For NbW2S6 (single layer), the question was at which biaxial strain in its plane its film height would equal 3.167 Å, within 0.004 Å. It was answered with GFN1-xTB calculations run in tblite. The calculations could be set up only at the following settings: -2, -1, 0, +1 and +2 %.

The starting point was 0 %, where the value came out as 3.123 Å. The value fell short of the target, and one run alone gave no direction. A run at +2 % followed and gave 3.079 Å. A linear estimate from the last two runs put the target at about −2.0 %, so the next run was at −2 %, the closest setting available. It gave 3.169 Å. Since this lay within the tolerance, the search was complete.

The table below lists all runs described above, in the order in which they were made.

| strain (%) | height (Å) |
|---|---|
| 0 | 3.123 |
| 2 | 3.079 |
| −2 | 3.169 |